Runs with PBEsol in SIESTA 5.4.2 determine at which biaxial strain in the (010) plane the minimum direct gap of SrBiIO2 (Cmcm) equals 3.189 eV, within 0.007 eV. Only the settings -1, -0.5, 0, +0.5 and +1 % are available for runs.

The search begins at 0 %, with a result of 3.133 eV. The value lies below the target. A single run gives no direction, so we try +0.5 % next and obtain 3.097 eV. A straight line through the last two runs reaches the target at about −0.78 %. The nearest available setting is −1 %, which gives 3.192 eV. This value falls within the tolerance, and the search concludes.